**In-plane stress of AlGa2Sb2N (I-4m2) versus biaxial strain in the (110) plane: search for a target value**

The in-plane stress of AlGa2Sb2N (I-4m2) should reach -2.1 GPa, within 0.2 GPa. The biaxial strain in the (110) plane needed for this is found by PET-MAD-S 1.6 calculations in UPET. Runs can be made at -2, -1, +1 and +2 % and at no other settings.

Starting at -1 %, the result is -1.0 GPa. The value so far is too high. Since more stretching needs more tensile stress, the next setting is -2 %, which gives -2.1 GPa. This lies within the tolerance, and the search is complete.